Target: mean nearest-neighbour distance of SnSiO4 (Cmmm) equal to 1.8420 Å, within 0.0010 Å. The pressure needed is found from PBE calculations in SIESTA. The available settings are limited to 0, 2, 4 and 8 GPa.

A first run at 0 GPa gives 1.8637 Å. Because pressure usually brings the atoms closer together, and the value obtained so far is too high, the search was moved to 2 GPa. This run gave 1.8581 Å. By a straight line through the two latest results, the target lies at about 7.8 GPa. The run at 8 GPa, nearest to it, gives 1.8423 Å. This meets the target of 1.8420 Å within the tolerance. No further runs were made.

All runs described above are listed below in the order in which they were carried out.

| pressure (GPa) | mean nearest-neighbour distance (Å) |
|---|---|
| 0 | 1.8637 |
| 2 | 1.8581 |
| 8 | 1.8423 |